Among 9 crystals of space group Fm-3m, one with an elastic constant C11 of 243.02 GPa, within 8.00 GPa, is sought. Candidates are calculated one at a time with PET-OMat-S in UPET.

Earlier calculations give the volume per atom of each candidate, as listed below.

```
candidate	volume per atom (Å³)
Cs2InAgBr6	35.24
LiPt7	15.11
Mo3Te	16.88
Au3Sn	19.79
CoPt7	15.17
Co7Ni	10.84
CoSnF6	16.52
SrLaNi2S6	19.00
Fe3Sn	13.56
```

Earlier results for crystals of space group Fm-3m link volume per atom and elastic constant C11: where the volume per atom is larger, the elastic constant C11 is mostly lower. This rule guides the search.

SrLaNi2S6 comes first. Its elastic constant C11 is 126.11 GPa.

That lies below the target. Choosing a smaller volume per atom leads to Co7Ni, at 10.84 Å³, which gives 241.73 GPa.

It is therefore the crystal that was sought, and no further candidates need checking.